For Pb7Te2S5 (C2/m), I look for the strain along [010] under uniaxial stress at which the transverse strain comes to 0.497 %, within 0.050 %, using PET-OMat-S in UPET 0.3.1. The available runs cover -1.5, -0.75, +0.75 and +1.5 %, with nothing in between.

The first result, at +0.75 %, is −0.263 %. At this point the result is too low, and a crystal that is stretched in one direction usually shrinks across it. That points to −0.75 %, and the run there gives 0.234 %. The linear estimate from the last two runs puts the target at about −1.54 %. At −1.5 %, the closest setting I can use, the value is 0.482 %. That is within the tolerance, and the search stops here.